How the thickness of a film with (11-20) faces controls the mean nearest-neighbour distance of NiAs (NiAs type)

We want to know the thickness of a film with (11-20) faces for which the mean nearest-neighbour distance of NiAs (NiAs type) comes to 2.3376 Å within 0.0020 Å. Calculations with MACE-MPA-0, carried out in MACE, will tell us. Only 3.6, 5.5, 7.3 and 9.1 Å are available as settings for the runs, and any answer must be chosen from among them.

Our first run is at 9.1 Å, and it comes out at 2.3812 Å. Since the first run already sat at an end of the range and came out too high, the search can only move the other way. 7.3 Å gives 2.3706 Å. We are closer now, but not yet there, so we continue in the same direction to 3.6 Å and obtain 2.3379 Å. Since the value now falls within the tolerance, no further runs are needed, and the search finishes after three runs.